## A crystal with the target lattice parameter a among crystals with the half-Heusler structure

To find which of 15 crystals with the half-Heusler structure has a lattice parameter a of 5.731 Å within 0.040 Å, I calculated the candidates one by one with rev-vdW-DF2 in CP2K 2026.2. I used the already known mean atomic masses of the candidates, collected in the following table.

| candidate | mean atomic mass (u) |
|---|---|
| AlCuRu | 63.9 |
| HfPdSi | 104.3 |
| LuPtBi | 193.0 |
| NbRuSi | 74.0 |
| VRuSi | 60.0 |
| ZrPdSi | 75.2 |
| ScAuSn | 120.2 |
| TiCoSb | 76.2 |
| RuMoSi | 75.0 |
| YAuSn | 134.9 |
| LiZnP | 34.4 |
| LuNiBi | 147.5 |
| TiNiSn | 75.1 |
| AlCuAg | 66.1 |
| ScPtSb | 120.6 |

In earlier results for crystals with the half-Heusler structure, the ones whose mean atomic mass is higher mostly have a lattice parameter a that is larger. This trend, which I apply only within crystals with the half-Heusler structure, guided the choice.

The lattice parameter a of NbRuSi, the first candidate, is 5.914 Å.

To bring the result down, I turned to VRuSi, which has a lower mean atomic mass of 60.0 u. Its result is 5.710 Å.

With this result, the crystal meets the target value 5.731 Å, and no further candidates were needed.